For BN (P6_3/mmc), the biaxial strain in the (0001) plane is sought that gives a band gap of 4.116 eV to within 0.010 eV. Each setting is evaluated with r2SCAN+rVV10 in the unnamed plane-wave code. Runs can be carried out at -1, 0, +1 and +2 %, and at no other settings.

The first run, at +2 %, gives 3.951 eV. Because the opening run at the extreme end of the range already produced a value below the target, the search could move in one direction only. At +1 % the result was 4.033 eV. A linear estimate based on the last two results gives about 0.0 %. At 0 %, the nearest available setting, the value is 4.116 eV. That value is acceptable, and the search is complete.